## Screening crystals of three elements for a wanted density

This search covers 11 crystals of three elements and looks for a density of 5.10 g/cm³ within 0.10 g/cm³, using PET-OMAD-S as implemented in UPET for one candidate after another.

Each candidate's mean atomic mass is known in advance and given below.

```
candidate  structure  mean atomic mass (u)
Zn4InAs3      P4/mmm                  75.1
CsBiSe2         R-3m                 125.0
Y2Sc3N5       I4/mmm                  38.3
TiAlN2         P-4m2                  25.7
In3SbAs2       I-4m2                 102.7
Sc2TiN3         Immm                  30.0
Hf4CN3          Cmmm                  96.0
Ga5SbAs4        Imm2                  77.0
Pb4TeSe3       Pm-3m                 149.2
Ga4Sb3As        Amm2                  89.9
AlGa2As3        Imm2                  65.2
```

To pick candidates we lean on earlier results for crystals of three elements: those with a higher mean atomic mass mostly have a higher density.

The first candidate is CsBiSe2. Its density comes out as 6.28 g/cm³. The result is above the target. We move to a lower mean atomic mass and pick In3SbAs2 (102.7 u), which gives 5.63 g/cm³. A linear estimate from the last two results points to a mean atomic mass of about 84.5 u. The closest remaining candidate is Ga4Sb3As, at 89.9 u. It gives 5.53 g/cm³. Fitting a straight line to the last two results gives an estimated mean atomic mass of 34.9 u. Y2Sc3N5, at 38.3 u, is the best match left. It yields 5.08 g/cm³. This is within the tolerance, so the search ends with this crystal after four runs.